Search for the thickness of a film with (100) faces at which TiWO5 (Pmn2_1) reaches a set minimum direct gap

I want to find the thickness of a film with (100) faces at which TiWO5 (Pmn2_1) has a minimum direct gap of 2.42 eV, within 0.05 eV. For this, I run vdW-DF-C09 calculations in SIESTA. The crystal structures were relaxed beforehand with PBE. I can run the calculations only at the following settings: 3.8, 5.7, 7.6 and 9.5 Å.

I start at 3.8 Å. The result is 2.62 eV. The first run, at the extreme end of the available settings, gave a result that was too high, so only the settings on one side of it remain. I continue with 7.6 Å, which gives 2.25 eV.

Between 3.8 Å and 7.6 Å the target is crossed, so I choose 5.7 Å next. The result is 2.43 eV. This is close enough to 2.42 eV, so no further run is needed.